Calculations at the r2SCAN level in VASP were used to locate the biaxial strain in the (001) plane at which Cs2TaNbO6 (Pmm2) attains a density of 5.952 g/cm³, to within 0.010 g/cm³. Runs can be carried out only at -3.6, -2.4, -1.2 and 0 %, with no intermediate settings.

A first calculation at 0 % gives a value of 5.829 g/cm³.

It is known that stretching a crystal usually lowers its density. As the value reached so far is too low, the search moves to the side this points to, where −1.2 % gives 5.871 g/cm³.

The linear estimate based on the last two runs is about −3.5 %, and the closest setting that can be used, −3.6 %, gives 5.987 g/cm³.

According to a linear estimate from the last two runs, the target is reached at about −2.9 %. At −2.4 %, the closest available setting, we find 5.924 g/cm³.

Although the target of 5.952 g/cm³ falls between the results for −3.6 % and −2.4 %, which are neighbours among the available settings, neither lies within the tolerance. We therefore report −2.4 % as the closest setting, with 5.924 g/cm³. A straight line through the two results crosses the target at about −2.9 %.